You vary the strain along [111] under uniaxial stress for WO3 (ReO3 type) until its mean nearest-neighbour distance comes to 1.9170 Å within 0.0005 Å. The calculations run in ABINIT 10.8.3 with PBE. Only the settings -3, -1.5, 0, +1.5 and +3 % are available for runs.

The search begins at 0 %, which gives 1.9113 Å.

The current value is too low. From physics we know that stretching a crystal usually moves its atoms apart, so +3 % is the sensible next choice. It yields 1.9171 Å.

The value is within the tolerance, and the search ends after two runs.